This section searches 13 sulfur-doped crystals that contain selenium for one whose maximum gap near the Fermi level equals 0.681 eV, allowing a deviation of 0.040 eV. Each candidate is calculated separately in VASP 6.6.1 with rev-vdW-DF2. The distance to the site's neighbours of each candidate is known from earlier calculations and is listed in the following table.

```
candidate    crystal structure                     defect  mean distance to neighbours (Å)
SiSe2                     Ibam  S-doped, cell of 36 atoms                           2.1609
Ga2TeSe                 P6_3mc  S-doped, cell of 32 atoms                           2.4345
Bi2Sb2Te5Se                 Cm  S-doped, cell of 30 atoms                           2.7753
WMoTe2Se2                 P3m1  S-doped, cell of 24 atoms                           2.4292
BiSbTeSe2                   Cm  S-doped, cell of 30 atoms                           2.7500
WMoTe3Se                  P3m1  S-doped, cell of 24 atoms                           2.4434
MoSe2                      R3m  S-doped, cell of 36 atoms                           2.4127
BiSeI                     Pnma  S-doped, cell of 24 atoms                           2.7684
ZrHf3Se8                  P2/m  S-doped, cell of 24 atoms                           2.5442
Ge2SnTe2Se                P3m1  S-doped, cell of 24 atoms                           2.8486
GeSb2Te2Se2                R3m  S-doped, cell of 28 atoms                           2.9605
W3MoSe8                  P-6m2  S-doped, cell of 36 atoms                           2.4187
Mo4Te5Se3                   Pm  S-doped, cell of 24 atoms                           2.4406
```

As earlier results for sulfur-doped crystals that contain selenium show, those with a larger distance to the site's neighbours mostly have a smaller maximum gap near the Fermi level, and this relationship informs the order in which candidates are examined.

1. The first candidate is S-doped MoSe2, with a maximum gap near the Fermi level of 0.818 eV.
2. To lower the result, a candidate with a larger distance to the site's neighbours is selected, namely S-doped ZrHf3Se8 (2.5442 Å). It yields 0.318 eV.
3. Linear estimation from the two latest results indicates a distance to the site's neighbours of about 2.4487 Å. Of those remaining, S-doped WMoTe3Se (2.4434 Å) is the nearest, and it gives 0.505 eV.
4. A straight line through the last two results places the target at a distance to the site's neighbours of about 2.3485 Å. Of the remaining candidates, S-doped W3MoSe8 comes nearest, with 2.4187 Å, and it gives 0.887 eV.
5. Since the result exceeds the target, the next candidate is chosen with a larger distance to the site's neighbours. This is S-doped Ga2TeSe, with a distance to the site's neighbours of 2.4345 Å, and its calculation yields 0.390 eV.
6. To raise the result, a candidate with a smaller distance to the site's neighbours is selected, namely S-doped WMoTe2Se2 (2.4292 Å). It yields 0.663 eV.

This crystal is therefore the one that was sought, and the search ends after six runs.